Task: determine the pressure for which the effective hole mass of SrCN2 (R-3m) equals 0.808 mₑ to within 0.005 mₑ, using TPSS calculations in VASP. Calculations can only be run at the following settings: 0, 2, 4, 6 and 8 GPa.

At 0 GPa the result is 0.911 mₑ. The first run, at the outermost setting, gave a value that is too high. With that, the search can only move in one direction. Next comes 4 GPa, with a result of 0.853 mₑ.

A straight line through the last two runs reaches the target at about 7.1 GPa. The nearest available setting is 8 GPa, which gives 0.809 mₑ. This falls within the tolerance, which ends the search.